Search among crystals that contain lanthanum for a set effective electron mass

This memo tracks a search over 9 crystals that contain lanthanum. Target effective electron mass: 0.641 mₑ, within 0.050 mₑ. Runs use PBE in Quantum ESPRESSO 7.5, one crystal at a time.

From earlier calculations, the band gap of every candidate is known. It is listed below.

```
candidate  structure  band gap (eV)
La2CdS4       spinel           1.15
LaScO3        P2_1/m           3.91
NaLaZr2O6     P4/mmm           3.17
LaSbO4        Cmc2_1           2.07
LaGa2BiO6         R3           3.00
LaAlO3        I4/mcm           3.56
La5ScO9         P3m1           3.28
NaLaW2O8         I-4           4.08
LaIn2BO6         R32           0.63
```

For crystals that contain lanthanum, earlier results show a trend: those with a larger band gap mostly have a larger effective electron mass. The search uses this.

The first run is on La2CdS4. It gives 0.254 mₑ.

The value falls short. A crystal with a larger band gap should help. LaSbO4, at 2.07 eV, gives 0.523 mₑ.

Below target. Next candidate: LaGa2BiO6, whose band gap is larger at 3.00 eV. Result: 0.660 mₑ.

That matches the target of 0.641 mₑ. This is the crystal sought.